Among 10 crystals that contain phosphorus, the target is a shear modulus of 56 GPa to within 2 GPa. Calculations use PBEsol in VASP and treat one candidate at a time.

Earlier calculations give the mean nearest-neighbour distance of each candidate, listed below.

```
candidate        mean nearest-neighbour distance (Å)
Ga5InP6 (Pmm2)                                 2.368
Al3AsP2 (P3m1)                                 2.382
Al2In3P5 (R3m)                                 2.443
InBAsP (R3m)                                   2.141
Al5SbAs3P (Cm)                                 2.447
Na6AsPSe8 (P-4)                                2.541
GaP (R-3m)                                     2.286
NaP3 (R-3m)                                    2.235
Ga2PN (P3m1)                                   2.064
BaMg2P2 (P-3m1)                                2.745
```

Within crystals that contain phosphorus, earlier results link a larger mean nearest-neighbour distance to a lower shear modulus in most cases. Candidates are chosen with this in mind.

First, Ga5InP6 is calculated. Its shear modulus is 49 GPa.

Since the value is below the target, the next candidate has a smaller mean nearest-neighbour distance: GaP at 2.286 Å, giving 53 GPa.

From a straight line through the last two points, the target lies at a mean nearest-neighbour distance of about 2.224 Å, so NaP3, the nearest remaining candidate at 2.235 Å, is next and gives 2 GPa.

Against expectation, NaP3 moves the result away from the target. The mean nearest-neighbour distance is therefore not the only factor, and further candidates follow. Since the value is below the target, the next candidate has a smaller mean nearest-neighbour distance: Ga2PN at 2.064 Å, giving 57 GPa.

This crystal fits the requirement within the tolerance, which completes the search after four runs.